The aim here is to find the biaxial strain in the (001) plane at which Si2Ge4SnPb (Fmm2) has a mean nearest-neighbour distance of 2.4875 Å, within 0.0020 Å, using PBEsol calculations in GPAW. Runs are possible at -4.5, -3, -1.5 and 0 % and at no other setting.

A first calculation at 0 % returns 2.5034 Å. At this point the result is too high. It is known that stretching a crystal usually moves its atoms apart, so the search moves to -1.5 %, obtaining 2.4880 Å. This meets the target of 2.4875 Å within the tolerance, which concludes the search.